## Adjusting the pressure to reach a wanted lattice parameter b in Ta2Nb3N5 (C2/m)

We want the pressure at which Ta2Nb3N5 (C2/m) has a lattice parameter b of 3.0775 Å. A deviation of up to 0.0010 Å is acceptable. The calculations use r2SCAN in VASP 6.6.1. Runs are possible only at the settings 0, 2, 4 and 8 GPa.

The first run is at 0 GPa. It gives 3.0829 Å. Physics helps here: pressure usually shortens the lattice parameters. The current value is too high. So we move to 4 GPa. Its result is 3.0721 Å. From the last two points, a straight line predicts the target at roughly 2.0 GPa. We choose 2 GPa, which is closest. The result is 3.0775 Å. This is within the tolerance. The search ends here.